Which of 10 crystals of space group C2/m has a longitudinal speed of sound of 6.491 km/s, within 0.100 km/s? We calculate the longitudinal speed of sound for one candidate at a time, with PBEsol in the unnamed code. From earlier calculations we already know the mean nearest-neighbour distance for each candidate:

| candidate | mean nearest-neighbour distance (Å) |
|---|---|
| Ru3OsAs8 | 2.4354 |
| Co2Ni4Pt3 | 2.5121 |
| Na3Y2ScO6 | 2.2404 |
| Na2Ag7P3 | 2.4291 |
| Mg6Te5Se | 2.8461 |
| Mg5Zn2O7 | 2.0989 |
| Ru3OsSb8 | 2.6188 |
| Ru3OsP8 | 2.2718 |
| HfGeO4 | 1.8414 |
| IrGe | 2.4968 |

Among crystals of space group C2/m, a larger mean nearest-neighbour distance mostly goes with a lower longitudinal speed of sound, according to earlier results. This helps us choose.

First comes Mg5Zn2O7: 8.181 km/s.

To come down, we choose Na2Ag7P3, whose mean nearest-neighbour distance is larger, at 2.4291 Å. Its result is 3.023 km/s.

A linear estimate from the last two results points to a mean nearest-neighbour distance near 2.2071 Å. The closest remaining candidate is Na3Y2ScO6, at 2.2404 Å, which gives 6.497 km/s.

That matches 6.491 km/s closely enough, and we have found our crystal.